We want the strain along [0001] under uniaxial stress at which the minimum direct gap of Zn2TeSe (R3m) reaches 0.43 eV, within 0.01 eV, and we find it with PBE calculations in ABINIT. The structures we start from come out of an earlier relaxation with r2SCAN, not with the method used here. The runs are limited to 0, +1, +2 and +3 %, and nothing in between.

Our first try is at 0 %, and it comes out at 0.57 eV. Starting at an end of the range, we get a value that is too high. That leaves one direction to search in. +2 % comes next and gives 0.49 eV.

If we draw a straight line through the last two points, it reaches the target near +3.5 %. We run the closest available setting, +3 %, and get 0.43 eV. Close enough: the result sits within the tolerance, so the search ends here.